**Identification of a crystal with the required mean nearest-neighbour distance among crystals of three elements**

The search covers 14 crystals of three elements, with a target mean nearest-neighbour distance of 2.700 Å and a tolerance of 0.040 Å. Calculations are made with PBE+D3(BJ) in CP2K, one candidate at a time. Each candidate is listed below together with its known mean atomic mass.

```
candidate,structure,mean atomic mass (u)
LiIO4,I4_1/a,32.97
Hg3Te2Se,P3m1,155.99
Cd3Te2S,P31m,104.08
MgCuSn,half-Heusler,68.85
AgAsS2,R-3m,61.73
Ca2AsF,P-3m1,43.52
Sr4BiSb,Cmmm,113.54
Zn2TeSe,P-4m2,84.33
Cd6SeS5,P-4m2,76.14
Zn3SeS2,I-4m2,56.54
CdSiAs2,I-42d,72.58
Ga2InAs3,P6_3mc,79.84
Li2AgN,P4/mmm,33.94
SrCd2Sb2,P-3m1,111.19
```

Earlier results for crystals of three elements show that those with a higher mean atomic mass mostly have a larger mean nearest-neighbour distance. This is used to guide the choice of candidates. For Li2AgN, the first candidate, the mean nearest-neighbour distance comes out as 1.958 Å. Too low. A higher mean atomic mass is chosen next, that of SrCd2Sb2 (111.19 u), which yields 2.982 Å. A straight line through the last two results puts the target at a mean atomic mass of about 89.92 u. Zn2TeSe comes nearest among those left (84.33 u) and gives 2.521 Å. A straight line through the last two points meets the target at a mean atomic mass of about 94.76 u. The nearest remaining crystal is Cd3Te2S (104.08 u), which gives 2.663 Å. This matches 2.700 Å within the tolerance, so the search is concluded with this crystal.